The aim of this search is the biaxial strain in the (100) plane that brings the density of AlGaIn2S6 (P1) to 3.445 g/cm³ within 0.010 g/cm³. All runs use r2SCAN in VASP. I have set up calculations at -1.5, 0, +1.5 and +3 % only. Settings between these values are not possible.

My first calculation was at 0 %. The result is 3.509 g/cm³. The value so far was too high. Since stretching a crystal usually lowers its density, I moved to +3 %, on the side this points to, and obtained 3.377 g/cm³. Fitting a line to the last two runs puts the target at about +1.5 %, so I went to +1.5 % as the nearest setting. It gives 3.442 g/cm³. The run at +1.5 % gives 3.442 g/cm³, which meets the target. I needed three runs.

The table below lists all the runs I have described so far, in the order I made them.

```
strain (%),density (g/cm³)
0,3.509
3,3.377
1.5,3.442
```